**The pressure that gives Ni3Pd (Fm-3m) a chosen lattice parameter a**

The target is a lattice parameter a of 5.653 Å for Ni3Pd (Fm-3m), within 0.005 Å. The setting to vary is pressure. Each run uses PBEsol in VASP. The settings at which a calculation may be performed are restricted to 0, 3, 6 and 12 GPa.

The first result is 5.707 Å. It comes from the run at 0 GPa. So far the result was too high. It is known that pressure usually shortens the lattice parameters. That pointed to 3 GPa as the next setting. The run gave 5.680 Å. A linear estimate puts the target near 6.0 GPa. The nearest setting available is 6 GPa. There the result is 5.655 Å. The value is close enough to the target. No further runs are needed.